For C (P6_3/mmc), the density depends on the biaxial strain in the (0001) plane. The search seeks a density of 2.365 g/cm³, within 0.005 g/cm³. The calculations use tblite 0.8.0 with GFN1-xTB. Calculations are available only at -2.4, -1.6, -0.8 and 0 %.

At 0 %, the first result is 2.332 g/cm³.

So far the value was too low. The search moved to −1.6 % because stretching a crystal usually lowers its density. This run gave 2.399 g/cm³.

The last two runs define a straight line. It meets the target at about −0.79 %. The next run is at −0.8 %, the nearest setting. The result is 2.365 g/cm³.

The result lies within the tolerance. No further runs were needed.